**Finding the share of Sb replaced by Se that gives GaInSb2 (C2) a target lattice parameter c**

At which share of Sb replaced by Se does the lattice parameter c of GaInSb2 (C2) reach 8.9065 Å, within 0.0007 Å? We answer this with PET-MAD-S 1.6+D3(BJ) calculations in UPET 0.3.1. Keep in mind that runs are possible only at 0, 5.56, 8.33 and 16.67 %.

The starting run at 0 % comes out at 8.9270 Å. With the first run at one end of the range giving too high a value, the search can only continue toward the other end. The next step is 8.33 %, which yields 8.9064 Å. This matches the target of 8.9065 Å within the tolerance, so the search stops after two runs.